# Finding the biaxial strain in the (0001) plane at which NbMoN2 (P6_3/mmc) reaches a target strain normal to the plane

To find the biaxial strain in the (0001) plane that gives NbMoN2 (P6_3/mmc) a strain normal to the plane of 0.71 % (within 0.10 %), I ran a series of PBE calculations in Quantum ESPRESSO. Only the following settings can be run: -3, -1.5, +1.5 and +3 %.

The first calculation is at +3 % and yields −1.49 %. So far the result is too low, and because a crystal that is stretched in a plane usually gets thinner across it, the search moves to +1.5 %. That run gives −0.72 %. Fitting a straight line to the last two runs gives roughly −1.3 %. Taking the nearest available setting, −1.5 %, the result is 0.67 %. That counts as a match for the target, and the search is finished after three runs.